Which of 9 crystals that contain zinc has a Debye temperature of 657 K within 7 K? Candidates are calculated one at a time with PBEsol in the unnamed plane-wave code. For guidance, the already known mean atomic mass of the candidates is tabulated below.

```
candidate,mean atomic mass (u)
Zn2CdO3 (P6_3mc),48.53
Zn2Ge2Sb3P (C2),84.03
Na4Zn3HgAs4 (I-42m),65.70
Zn6TeSe5 (P3m1),76.23
Zn2Cd4SeS5 (P3m1),68.31
ZnCdO2 (P4/mmm),52.45
ZnAg2GeTe2Se2 (P1),95.86
ScZnAlO4 (Imma),28.76
ZnCdC2N4 (P-3m1),32.23
```

Guide for crystals that contain zinc: a higher mean atomic mass mostly means a lower Debye temperature, according to earlier results.

1. The first candidate is ZnAg2GeTe2Se2, with a Debye temperature of 191 K.
2. The result is below the target, so the next candidate has a lower mean atomic mass: ZnCdC2N4, at 32.23 u. It gives 345 K.
3. To raise the value, a crystal with a lower mean atomic mass is taken: ScZnAlO4, at 28.76 u. Its result is 660 K.

This crystal satisfies the requirement, so no further candidates are checked. Total: three runs.